Volume per atom of NbMoS4 (P-6m2) as a function of strain along [11-20] under uniaxial stress

The runs below seek the strain along [11-20] under uniaxial stress at which NbMoS4 (P-6m2) has a volume per atom of 17.848 Å³, within 0.010 Å³. All of them were carried out with PBE+D3(BJ) in VASP. The settings available for runs are -0.75, 0, +0.75 and +1.5 %, and each run uses exactly one of them.

A first calculation at 0 % returns 17.928 Å³.

The result up to here was too high. Given that stretching a crystal usually gives it more volume, the appropriate next setting was −0.75 %, and it gave 17.842 Å³.

With this the search was complete, since the result is within the tolerance.

By interpolation between the calculated points, the value would be exactly 17.848 Å³ at about −0.698 %.